I want the pressure that brings the band gap of Mg2Pb (antifluorite) to 0.249 eV, within 0.005 eV, and I find it through r2SCAN calculations in GPAW. Only the following settings can be used for a run: 0, 2, 4 and 8 GPa.

The run at 0 GPa comes first and gives 0.298 eV.

Because the first run, at the end of the range, gave a value that was too high, I could only move in one direction. I chose 2 GPa and obtained 0.272 eV.

Drawing a straight line through the last two points, I expect the target at about 3.8 GPa. The run at 4 GPa, the nearest setting, gives 0.248 eV.

That is within the tolerance, so the search stops here.